Using GPAW with PBE, we search for the thickness of a film with (110) faces that brings the density of states near the Fermi level of Ni2SiGe (Pmm2) to 0.25 states/eV per atom within 0.01 states/eV per atom. The accessible settings are restricted to 4.6, 6.9, 9.1 and 11.4 Å.

The run at 6.9 Å returns 0.37 states/eV per atom.

A second point is needed, as the value is too high and its trend unknown. At 11.4 Å, it is 0.26 states/eV per atom. After two runs, the result at 11.4 Å, 0.26 states/eV per atom, matches the target.